Finding the biaxial strain in its plane at which W3MoTeS7 (single layer) reaches a given effective electron mass

The target is an effective electron mass of 0.443 mₑ for W3MoTeS7 (single layer), within 0.006 mₑ, and the setting to find is the biaxial strain in its plane. The runs used revTPSS in VASP. The structures used here were relaxed beforehand with r2SCAN. Runs are possible only at -1.2, 0, +1.2 and +2.4 %.

I started at +2.4 %, which gives 0.319 mₑ. With the first run at the limit of the range giving a value that was too low, every remaining setting lies on one side of it. Next in line was 0 %, which gave 0.370 mₑ. Still short of the target in the right direction. A run at -1.2 %, further on, gives 0.443 mₑ. That is close enough to 0.443 mₑ, so no further runs are needed.